At which biaxial strain in the plane normal to [001] does the band gap of BeTe (zinc blende) reach 2.32 eV, within 0.02 eV? Calculations with r2SCAN in the unnamed plane-wave code are used to find it. Only the settings -3, -2.5, -2, -1.5, -1, -0.5 and 0 % are available for runs.

Run 1, at 0 %: 2.37 eV.
Too high at the extreme setting, so the next run moves inward. At −1.5 % the result is 2.22 eV.
A straight line through the last two runs reaches the target at about −0.50 %. The nearest available setting is −0.5 %, which gives 2.32 eV.
That meets the target of 2.32 eV. Search complete.